At which biaxial strain in the (001) plane does the mean nearest-neighbour distance of B7PN6 (I-4m2) come to 1.597 Å, within 0.001 Å? Calculations with PET-OMAD-S in UPET 0.3.1 answer this. Runs are available only at the following settings: 0, +0.75, +1.5 and +2.25 %.

Starting at 0 %, the calculation gives 1.590 Å. So far the result is too low. It is known that stretching a crystal usually moves its atoms apart, which points the search toward +0.75 %. That run gives 1.597 Å. This result is close enough to the target of 1.597 Å, and the search stops after two runs.